In this example we had 11 crystals of space group C2/m and wanted to find one with a mean nearest-neighbour distance of 2.643 Å, within 0.020 Å. We calculated the mean nearest-neighbour distance with PET-OMat-S in UPET 0.3.1, one candidate at a time. For every candidate, the mean atomic mass was known in advance. It is given in the table below.

```
candidate	mean atomic mass (u)
Nb6C5	56
K2MgMnF6	27
Si4Ge	37
HfTiN2	64
TiNbSi4	42
GaIn3N4	59
RuSe4	83
Ni5Pd2	72
Sc7AlN8	28
Sc2Al3InN6	31
Ru2Mo	99
```

We used a trend seen in earlier results for crystals of space group C2/m: those with a higher mean atomic mass mostly had a larger mean nearest-neighbour distance. This guided which candidate we picked.

1. The first candidate was K2MgMnF6, and its mean nearest-neighbour distance came out as 2.205 Å.
2. Too low. We moved to a crystal with a higher mean atomic mass and chose RuSe4, at 83 u. Its result was 2.461 Å.
3. Since the value was too low, the next candidate needed a higher mean atomic mass. We took Ru2Mo (99 u), which gave 2.645 Å.

Since this matched the target of 2.643 Å closely enough, we had found the crystal we wanted.